TiCu (P4/nmm): finding the biaxial strain in the (110) plane for a given density

Task: determine the biaxial strain in the (110) plane for which the density of TiCu (P4/nmm) equals 6.760 g/cm³ to within 0.009 g/cm³, using PBEsol calculations in VASP 6.6.1. We may carry out runs at -0.75, 0, +0.75 and +1.5 % and at no intermediate or additional settings.

At 0 % the result is 6.690 g/cm³. The value so far is too low. Since stretching a crystal usually lowers its density, the next setting to try is −0.75 %, which gives 6.754 g/cm³. That is close enough to the target, so we stop here.